The biaxial strain in the (110) plane at which AlRu (CsCl type) reaches a chosen strain normal to the plane

We look for the biaxial strain in the (110) plane that brings the strain normal to the plane of AlRu (CsCl type) to -1.1 %, allowing a deviation of 0.1 %. The runs are PBEsol calculations carried out in the unnamed plane-wave code. Here the available settings are -1.5, -0.75, +0.75 and +1.5 %, and results exist for no others.

We begin at -0.75 % and obtain 0.5 %.

We know that a crystal that is stretched in a plane usually gets thinner across it. With the value so far too high, this tells us to continue with +1.5 %, and that run yields -1.0 %. With this result inside the tolerance, the search is finished.